The question is which of 12 crystals that contain calcium reaches an effective electron mass of 0.454 mₑ, within 0.020 mₑ. Each candidate is calculated in turn, with PBEsol in Quantum ESPRESSO 7.5.

For each candidate, earlier calculations provide the band gap. These values are listed below.

\begin{tabular}{lr}
\hline
candidate & band gap (eV) \\
\hline
Ca2MgCdI2N2 (Cmm2) & 0.652 \\
CaHgAsI (Pmm2) & 1.137 \\
SrCaSn2O6 (Fm-3m) & 1.442 \\
SrCa2Sb2 (P-3m1) & 1.069 \\
KCaHfNbO6 (F-43m) & 2.497 \\
CaCdF4 (Cmmm) & 4.404 \\
Ca2ScSbO6 (P4/mmm) & 1.610 \\
Ca4CdO5 (Immm) & 2.615 \\
Ca3NF3 (Pm-3m) & 2.167 \\
CaCrO4 (I4\_1/amd) & 2.265 \\
CaMgZnO3 (P3m1) & 1.821 \\
SrCaTi2O6 (Imm2) & 2.200 \\
\hline
\end{tabular}

For crystals that contain calcium, earlier results link band gap and effective electron mass. A larger band gap mostly comes with a larger effective electron mass. The choice below follows this.

First candidate: CaHgAsI. Its effective electron mass comes out at 0.272 mₑ. This is too low. The next choice is CaMgZnO3, whose band gap is larger, at 1.821 eV. It gives 0.295 mₑ. The result is too low. Next is a crystal with a larger band gap: CaCrO4, with 2.265 eV. It gives 1.278 mₑ. A straight line through the last two results puts the target at a band gap of about 1.893 eV. Closest among those left is Ca3NF3 (2.167 eV), which gives 0.474 mₑ. It meets the target of 0.454 mₑ within the tolerance. The search stops after four runs.